A search by basal-plane lattice thermal conductivity at 300 K among crystals of space group P3m1

Search among 11 crystals of space group P3m1 for a basal-plane lattice thermal conductivity at 300 K of 179 W/(m K), within 4 W/(m K). Each basal-plane lattice thermal conductivity at 300 K is calculated separately, with r2SCAN in the unnamed code.

The table gives the mean atomic mass, known for all candidates.

| candidate | mean atomic mass (u) |
|---|---|
| Ga5InSb6 | 99.5 |
| Ga5InAs6 | 76.1 |
| Cd3HgS4 | 83.3 |
| Ga5InN6 | 45.6 |
| Al5GaN6 | 24.1 |
| Ga5InP6 | 54.1 |
| Al3GaIn2P6 | 47.2 |
| ZnCdSe2 | 83.9 |
| InCuSe2 | 84.1 |
| Al5GaP6 | 32.5 |
| Zn3Hg3Se2S4 | 90.3 |

In crystals of space group P3m1, the basal-plane lattice thermal conductivity at 300 K is mostly lower where the mean atomic mass is higher. Earlier results show this, and we use it to choose.

For Ga5InSb6, the first candidate, the calculation gives 17 W/(m K).

The result is below the target. So the next pick is Al5GaN6, with a lower mean atomic mass of 24.1 u. It gives 180 W/(m K).

This crystal matches the target 179 W/(m K). The search stops after two runs.